We ask at which share of Al replaced by Sn the lattice parameter c of AlP (wurtzite) reaches 6.428 Å, within 0.010 Å. PBE calculations in CP2K answer this. Calculations are available only at 0, 5.56, 12.5 and 25 %.

The first run, at 25 %, gives 6.814 Å.

The search began at an end of the available settings. That result exceeds the target. The next candidate is 12.5 %, on the only side left. It yields 6.434 Å. The tolerance is met, and the search ends here.